Among 11 niobium-doped crystals that contain germanium, we look for one whose change in volume per atom equals −0.8 %, within 0.1 %, calculating one candidate after another with PET-OMat-S in UPET 0.3.1.

Earlier calculations give the distance to the site's neighbours of each candidate, as listed below.

| candidate | crystal structure | defect | mean distance to neighbours (Å) |
|---|---|---|---|
| TiGeO4 | P-42_1m | Nb-doped, cell of 24 atoms | 2.0229 |
| Hf2SiGeO8 | I-4 | Nb-doped, cell of 24 atoms | 2.1898 |
| Hf3Ge2 | P4/mbm | Nb-doped, cell of 30 atoms | 2.7825 |
| GeSn3O8 | Cmmm | Nb-doped, cell of 24 atoms | 2.0429 |
| Ti3GeC2 | P6_3/mmc | Nb-doped, cell of 48 atoms | 2.2352 |
| WGe2 | I4/mmm | Nb-doped, cell of 27 atoms | 2.7543 |
| ZrHfGe2O8 | I-4 | Nb-doped, cell of 24 atoms | 1.9186 |
| CdGeP2 | I-42d | Nb-doped, cell of 32 atoms | 2.4124 |
| GeTe | R3m | Nb-doped, cell of 54 atoms | 2.9345 |
| Ti3TaSi3Ge | Pmm2 | Nb-doped, cell of 32 atoms | 2.8658 |
| HfGeO4 | I4_1/a | Nb-doped, cell of 24 atoms | 2.1855 |

The choice follows a trend in earlier results for niobium-doped crystals that contain germanium: where the distance to the site's neighbours is larger, the change in volume per atom is mostly smaller.

The first candidate is Nb-doped GeSn3O8, with a change in volume per atom of 0.6 %.

Too high, so we turn to Nb-doped CdGeP2, whose distance to the site's neighbours of 2.4124 Å is larger. It gives 1.0 %.

With Nb-doped CdGeP2, the result moves the wrong way despite the rule of thumb. Other factors besides the distance to the site's neighbours matter, and the search goes on. To bring the result down toward the target, we choose a larger distance to the site's neighbours: Nb-doped GeTe with 2.9345 Å, giving −0.8 %.

This crystal matches the target of −0.8 %, so no further candidate is needed.